This search looks for the thickness of a film with (10-10) faces that brings the electron affinity of MgO (P6_3/mmc) to 2.14 eV within 0.01 eV. All runs use PBEsol in the unnamed plane-wave code. The available settings were limited to 9.1, 12.1, 15.1 and 18.1 Å.

Starting at 12.1 Å, the calculation gives 2.19 eV. This is too high, and one run does not show which way to go, so a second run is made at 15.1 Å. It gives 2.16 eV. Moving in the right direction but falling short, the search continues at 18.1 Å, which gives 2.14 eV. Here the target of 2.14 eV is met within the tolerance, after three runs in total.